We seek the pressure at which ZrHf (WC type) has a lattice parameter c of 4.9836 Å, to within 0.0040 Å, and determine it with PET-OMAD-S calculations in UPET. Calculations are available only at the following settings: 0, 1.5, 3, 4.5 and 6 GPa.

The first run, at 0 GPa, gives 5.0445 Å. It helps here to recall that pressure usually shortens the lattice parameters. The value obtained so far is too high, so the next run uses 1.5 GPa, on the side this indicates, and yields 5.0232 Å.

A straight line through the last two runs reaches the target at about 4.3 GPa. The nearest setting available is 4.5 GPa, which gives 4.9848 Å. That is within the tolerance, and the search stops here.